### Finding the share of As replaced by Bi that gives LiMgAs (half-Heusler) a chosen mean nearest-neighbour distance

For LiMgAs (half-Heusler), what share of As replaced by Bi gives a mean nearest-neighbour distance of 2.790 Å within 0.010 Å? Calculations with PET-OMAD-S, done in UPET, will tell us. The calculations can only be run at the following settings: 0, 25, 50, 75 and 100 %.

The first run, at 25 %, gives 2.709 Å.

The value is too low so far. Since one result says nothing about the direction, we try a second setting, 75 %, and obtain 2.789 Å. This result meets the target within the tolerance, so we stopped the search at this point.